Matching a chosen band gap within a set of crystals that contain tellurium

We calculate the band gap of 10 crystals that contain tellurium with PBE in Elk, one candidate at a time, until one comes within 0.1 eV of 1.1 eV. Before these calculations, the crystal structures had been relaxed with PBEsol. We already have the mean atomic mass of all candidates. Here it is:

| candidate | mean atomic mass (u) |
|---|---|
| LaCuTeO (P4/nmm) | 86.5 |
| Pb2TeSe (P3m1) | 155.2 |
| HgTe (P3_221) | 164.1 |
| NbTe2 (CdI2 type) | 116.0 |
| Cd3Te2Se (I-4m2) | 111.9 |
| AgInTe2 (P-4m2) | 119.5 |
| ZnHg2Te3 (I-4m2) | 141.6 |
| MnTe (NiAs type) | 91.3 |
| Zn2TeSe (P-4m2) | 84.3 |
| MgTe (wurtzite) | 76.0 |

For crystals that contain tellurium, earlier calculations suggest that as mean atomic mass rises, band gap tends to fall. The choice of the next candidate follows this trend.

First up is MgTe. The calculation gives a band gap of 2.5 eV.

Above target. Going to a higher mean atomic mass, we calculate ZnHg2Te3 (141.6 u) and get 0.0 eV.

From the last two results, a linear estimate gives a mean atomic mass of about 112.7 u. Cd3Te2Se, at 111.9 u, is the closest remaining candidate, and the calculation gives 0.6 eV.

The last two results, joined by a straight line, point to a mean atomic mass near 87.2 u. Running LaCuTeO, whose mean atomic mass of 86.5 u is the nearest among those left, gives 1.1 eV.

That matches 1.1 eV within the tolerance, so this crystal is the one, found after four runs.